# Exercise: tuning the mean nearest-neighbour distance of CuAuSn2 (P-3m1) through the biaxial strain in the (10-10) plane

The mean nearest-neighbour distance of CuAuSn2 (P-3m1) depends on the biaxial strain in the (10-10) plane. We look for the biaxial strain in the (10-10) plane at which it equals 2.6930 Å, within 0.0020 Å. All runs use PBE in VASP 6.6.1. The allowed settings are -2.4, -1.6, -0.8 and 0 %, and no others.

At −0.8 %, the calculation gives 2.7065 Å. We have a value that is too high. It is known that stretching a crystal usually moves its atoms apart. That points the search toward −1.6 %. With −1.6 % we obtain 2.6937 Å. This is within the tolerance. The search ends here.